Aim: find which of 9 crystals of three elements has a density of 8.153 g/cm³, within 0.200 g/cm³. The density is calculated with PET-OMat-S+D3(BJ) in UPET, one candidate at a time. The table gives the known mean atomic mass of each candidate.

| candidate | mean atomic mass (u) |
|---|---|
| LuNiSb (half-Heusler) | 118.47 |
| Bi6TeSe5 (P3m1) | 148.03 |
| Zr3TiSe8 (Pmm2) | 79.44 |
| W4SeS7 (Cm) | 86.56 |
| BaTiO3 (cubic perovskite) | 46.64 |
| Sc5GaN6 (P-6m2) | 31.55 |
| HgPbTe2 (P3m1) | 165.75 |
| ScAlN2 (P3m1) | 24.99 |
| ZrPI (P3m1) | 83.03 |

The choice uses a trend seen before in crystals of three elements. Crystals of this kind with a higher mean atomic mass mostly have a higher density. Run 1 is for Zr3TiSe8. It gives 5.340 g/cm³. Below the target. Next candidate: Bi6TeSe5, with a higher mean atomic mass of 148.03 u. Result: 8.204 g/cm³. This is the crystal we were looking for. No further candidate is needed.